Screening crystals that contain palladium for a chosen volume per atom

Out of 11 crystals that contain palladium, which has a volume per atom of 23.4 Å³, within 0.3 Å³? I computed candidates one after another with PBEsol in VASP 6.6.1. The table gives the mean atomic mass, known beforehand for all candidates.

| candidate | structure | mean atomic mass (u) |
|---|---|---|
| La2CdPd4Pb | P-3m1 | 128 |
| PdSn | CsCl type | 113 |
| Ag2PdSn | Pm | 110 |
| PdPtSn8 | C222 | 125 |
| Pd2SiGe | Pmn2_1 | 78 |
| SrPd2BiP | I4mm | 108 |
| Mg6AuPd | P4/mmm | 56 |
| LiPd2Sn2 | P4/nmm | 91 |
| NiPdSi2 | P4mm | 55 |
| HfPdGe | half-Heusler | 119 |
| Zn2PdPt | Pmmm | 108 |

Going by past results for crystals that contain palladium, those with a higher mean atomic mass mostly show a larger volume per atom, and the candidate is chosen accordingly.

The first candidate is Ag2PdSn, with a volume per atom of 17.2 Å³.

Fell short. Next, PdPtSn8, whose mean atomic mass is higher at 125 u, gives 23.5 Å³.

This crystal fits, so the search stops.